The lattice parameter a of RbCl (rock salt) depends on the pressure. The aim is a value of 6.62 Å, within 0.01 Å. The runs use PBE in Quantum ESPRESSO 7.5. Calculations are available only at 0, 0.5, 1 and 1.5 GPa.

The search starts at 0 GPa. The result is 6.69 Å.

A result that is too high calls for a change of setting. The change is chosen because pressure usually shortens the lattice parameters. 0.5 GPa is taken next. It yields 6.62 Å. The target of 6.62 Å is reached within the tolerance. The search ends after two runs.